### SrCaTiSnO6 (Pmmm): choosing the pressure to obtain a given lattice parameter c

For SrCaTiSnO6 (Pmmm), the aim is a lattice parameter c of 5.507 Å, within 0.005 Å, and the quantity to be varied is the pressure. The calculations were carried out at the PBEsol level in VASP. Calculations are, however, available only at 0, 2.5, 5, 7.5 and 10 GPa, so the answer must be drawn from these settings alone.

A first calculation at 5 GPa produces 5.549 Å. 10 GPa is the setting taken next. The reasoning is straightforward: the value is at present too high, and pressure usually shortens the lattice parameters. At 10 GPa the calculation gives 5.506 Å. As this is within the tolerance of the target, the search is complete, having required two runs in all. An interpolation between the calculated points puts the exact value of 5.507 Å at roughly 9.88 GPa.